Search among 10 crystals of three elements for an extinction coefficient at 193 nm of 2.06, tolerance 0.06. Each candidate run separately with r2SCAN in VASP. Before these runs, all structures were relaxed with PBEsol. Each candidate already has a calculated band gap. The values are below.

```
candidate	band gap (eV)
Ge4Te3Se (Pm)	0.26
TiAlAg6 (Pmm2)	0.00
LuYO3 (Pnma)	5.01
TiAlNi6 (Pmm2)	0.00
CuInS2 (I-42d)	0.40
TiAlRu6 (Pmm2)	0.00
KHS (Pmc2_1)	3.47
NaHS (Pmc2_1)	3.63
TiAlCu6 (Pmm2)	0.00
LaLuO3 (Pnma)	4.76
```

For crystals of three elements, a larger band gap mostly goes with a lower extinction coefficient at 193 nm. That is from earlier results. We use it to pick the next candidate. Began with LaLuO3, which gives 0.71. This is below the target, so a crystal with a smaller band gap is next: Ge4Te3Se, with 0.26 eV. It gives 2.04. This is the one. We stop here.